Adjusting biaxial strain in the (001) plane to reach a specified in-plane stress in MgO (rock salt)

Target: an in-plane stress of 4.2 GPa (tolerance 0.5 GPa) for MgO (rock salt), to be reached by adjusting the biaxial strain in the (001) plane. Method PBE, code unnamed. The available settings are -1.6, -0.8, +0.8 and +1.6 %, and runs at any other setting are not possible.

The search begins at -1.6 %, which gives -5.3 GPa. The current value is too low. Since more stretching needs more tensile stress, the next run uses +0.8 %, which gives 2.3 GPa.

A straight line through the last two runs reaches the target at about +1.40 %. The nearest available setting is +1.6 %, which gives 4.3 GPa. That meets the target of 4.2 GPa. Search complete.